The minimum direct gap of Cd5SeS4 (Cm) versus the biaxial strain in the (010) plane, and where it meets the target

The question is at which biaxial strain in the (010) plane the minimum direct gap of Cd5SeS4 (Cm) reaches 0.749 eV, within 0.010 eV. I answered it with calculations using PBEsol in VASP. As for the grid, it covers 0, +1, +2 and +3 % and nothing in between, since no other settings could be run.

A first run at 0 % yields 0.836 eV. With the first run at the end of the range already too high, the search could only move one way. Running +1 % gave 0.753 eV. Close enough: the result is within tolerance, and two runs were needed in total.